# Finding the strain along [0001] under uniaxial stress at which Si5SnC6 (P3m1) reaches a set uniaxial stress

Using GFN1-xTB in tblite, runs at several settings of strain along [0001] under uniaxial stress are made until the uniaxial stress of Si5SnC6 (P3m1) lies within 0.80 GPa of -3.87 GPa. The setting must be one of -2, -1, +1 and +2 %, as no other runs are possible.

The first run, at +2 %, gives 7.78 GPa. The value so far is too high. Since more stretching needs more tensile stress, the next setting is +1 %, which gives 3.99 GPa. Next comes -1 %, the available setting nearest to -1.1 %, where a straight line through the last two runs reaches the target. It gives -3.99 GPa. Since this lies within the tolerance of the target value, no further runs are needed.

For reference, here are all the runs in the sequence in which they were made.

<table>
<tr><th>strain (%)</th><th>uniaxial stress (GPa)</th></tr>
<tr><td>2</td><td>7.78</td></tr>
<tr><td>1</td><td>3.99</td></tr>
<tr><td>-1</td><td>-3.99</td></tr>
</table>